This section looks for the biaxial strain in the (11-20) plane at which the mean nearest-neighbour distance of NbGaC2 (P6_3mc) is 2.0276 Å, within 0.0008 Å. All runs use PBEsol in GPAW. The accessible settings are limited to -1.5, 0, +1.5 and +3 %, and no intermediate values can be run.

A first run at 0 % yields 2.0235 Å. At this stage the value is too low. Given that stretching a crystal usually moves its atoms apart, +3 % is the setting to try next, and it gives 2.0325 Å. Using a straight line through the last two runs, the estimate is about +1.4 %. The nearest setting, +1.5 %, yields 2.0272 Å. The search is complete, since this value is within the tolerance.